# Search among crystals of space group P3m1 for a given effective electron mass

One candidate at a time, the effective electron mass of 13 crystals of space group P3m1 is calculated with PBEsol in GPAW until one lies within 0.03 mₑ of 0.77 mₑ. Each candidate's minimum direct gap, known from earlier calculations, appears in the following table.

<table>
<tr><th>candidate</th><th>minimum direct gap (eV)</th></tr>
<tr><td>Zn3Te2S</td><td>0.4</td></tr>
<tr><td>MgCd2S3</td><td>1.5</td></tr>
<tr><td>BaBeS2</td><td>2.0</td></tr>
<tr><td>Zn2CdHgTe4</td><td>0.3</td></tr>
<tr><td>MgGePN</td><td>1.9</td></tr>
<tr><td>AlGa5As6</td><td>0.5</td></tr>
<tr><td>Zn2CdHgS4</td><td>0.7</td></tr>
<tr><td>Si3SnO8</td><td>3.3</td></tr>
<tr><td>Mg2Zn3CdSe6</td><td>1.0</td></tr>
<tr><td>Al7InN8</td><td>1.4</td></tr>
<tr><td>Mg8Se3S5</td><td>2.6</td></tr>
<tr><td>Ge5PbC6</td><td>1.1</td></tr>
<tr><td>Y2CdSe4</td><td>0.5</td></tr>
</table>

For crystals of space group P3m1, earlier results point to a link: a larger minimum direct gap usually comes with a larger effective electron mass. The search uses this as a guide.

First in line is Al7InN8, whose effective electron mass is 0.47 mₑ.

With the result too low, BaBeS2 is chosen for its larger minimum direct gap of 2.0 eV. It yields 0.33 mₑ.

With BaBeS2, the result moves away from the target, so the minimum direct gap cannot be all that matters. The search proceeds. Since the result is below the target, the next candidate has a larger minimum direct gap. The choice is Si3SnO8 (3.3 eV), which gives 0.77 mₑ.

That value lies close enough to 0.77 mₑ, and this crystal ends the search after three runs.